Search among point defects in crystals that contain oxygen for a target change in volume per atom

To find which of 11 point defects in crystals that contain oxygen reaches a change in volume per atom of 1.562 % within 0.200 %, the change in volume per atom is calculated for one candidate after another with PET-OMat-S in UPET 0.3.1.

Candidates and their distance to the site's neighbours, from prior calculations:

| candidate | crystal structure | defect | mean distance to neighbours (Å) |
|---|---|---|---|
| Rb3AuO2 | R-3c | Zn-doped, cell of 24 atoms | 1.79 |
| Ga3InO6 | Cm | 8.33% Si | 1.67 |
| LaAlO3 | Imma | 25% Zn | 2.05 |
| MgZn2O3 | P3m1 | Li-doped, cell of 48 atoms | 2.00 |
| HfSn3O8 | Cmmm | Al-doped, cell of 24 atoms | 1.97 |
| ZnCO3 | R-3c | In-doped, cell of 40 atoms | 2.19 |
| HfTiO4 | P2_1/m | 6.25% F | 2.03 |
| Mg3Ti2O7 | Cmc2_1 | 12.5% V | 1.97 |
| MgMnO3 | R-3 | Sn-doped, cell of 40 atoms | 2.10 |
| GaInCu2O4 | P-6m2 | F-doped, cell of 48 atoms | 1.91 |
| Sc2Si2O7 | Fd-3m | La-doped, cell of 44 atoms | 2.29 |

Among point defects in crystals that contain oxygen, a larger distance to the site's neighbours mostly goes with a larger change in volume per atom, according to earlier results. The search uses this.

For F-doped GaInCu2O4, the first candidate, the change in volume per atom comes out as 0.838 %.

This is too low, so the next candidate has a larger distance to the site's neighbours: Al-doped HfSn3O8, with 1.97 Å. It gives -2.876 %.

The result for Al-doped HfSn3O8 lies further from the target, although the distance to the site's neighbours suggested otherwise. The search continues with this in mind. To bring the value up, La-doped Sc2Si2O7 is taken next, with a larger distance to the site's neighbours of 2.29 Å. It gives 3.433 %.

The straight line through the last two results reaches the target at a distance to the site's neighbours of about 2.20 Å, and In-doped ZnCO3 (2.19 Å) is closest among those left. It gives 1.657 %.

This is the crystal that was looked for, after four runs.